TiO2 (Pnma) and the biaxial strain in the (100) plane needed for a target volume per atom

At which biaxial strain in the (100) plane does the volume per atom of TiO2 (Pnma) reach 11.70 Å³, within 0.02 Å³? Calculations with SevenNet-0 in SevenNet answer this. Only the settings -1, 0, +1 and +2 % are available for calculation.

Starting at +1 %, we get 11.93 Å³. So far the result is too high, and physics points the way: stretching a crystal usually gives it more volume. The search therefore tries 0 % and obtains 11.80 Å³. A straight line through the last two runs reaches the target at about −0.8 %. The nearest available setting is −1 %, and it gives 11.69 Å³. That is within the tolerance, so the search stops here.